This search looked for a crystal among 10 crystals of four elements whose formation energy was -1.0770 eV/atom to within 0.0500 eV/atom. Each candidate was calculated separately with PBE in VASP 6.6.1.

For each candidate, mean nearest-neighbour distance was available from earlier calculations and is shown here.

\begin{tabular}{lrr}
\hline
candidate & structure & mean nearest-neighbour distance (Å) \\
\hline
TiAl2Co4W & P4/mmm & 2.538 \\
Ti2TaAl11Ni2 & P4mm & 2.701 \\
SrCoSO & Cmcm & 2.217 \\
NaLaHf2Se6 & Amm2 & 2.680 \\
Al3Ga3As4P2 & Pmn2\_1 & 2.438 \\
ZnCd2Ag4Pd & R-3m & 2.806 \\
Na2MnZnBi2 & P-4m2 & 3.013 \\
Sr2Zr2S3O3 & Pmmm & 2.419 \\
HfTiPb2S6 & Pmm2 & 2.451 \\
Co3Ni5Si3Ge5 & Pm & 2.318 \\
\hline
\end{tabular}

For crystals of four elements, earlier results indicated that formation energy mostly rose with mean nearest-neighbour distance, with a larger mean nearest-neighbour distance giving a higher formation energy. Candidates were chosen accordingly. The search began with TiAl2Co4W, whose formation energy came out as -0.3377 eV/atom. The value was too high. The search moved to a smaller mean nearest-neighbour distance with SrCoSO (2.217 Å), which gave -1.4503 eV/atom. A straight line through the last two results put the target at a mean nearest-neighbour distance of about 2.325 Å. Of the remaining candidates, Co3Ni5Si3Ge5 came nearest, with 2.318 Å, and it gave -0.3593 eV/atom. Outcome of the search: no match. Following the results and the rule used to choose candidates, the mean nearest-neighbour distance of the wanted crystal was expected to lie between 2.217 Å and 2.318 Å. No untried candidate was in that window. The closest value, -1.4503 eV/atom, came from SrCoSO.